Minimum direct gap of GeC (wurtzite) as a function of thickness of a hydrogen-capped film with (10-10) faces

For GeC (wurtzite), the minimum direct gap should be 2.51 eV, within 0.01 eV. Which thickness of a hydrogen-capped film with (10-10) faces gives this? PBE calculations in the unnamed plane-wave code are used to find out. We can run the calculation at 8.4, 11.3, 14.1 and 16.9 Å only.

First run: 8.4 Å. Result: 2.69 eV.

Run one used an end setting and came out too high. That leaves settings on one side only. Next is 14.1 Å, which gives 2.51 eV. The value lies within the tolerance, so we stop.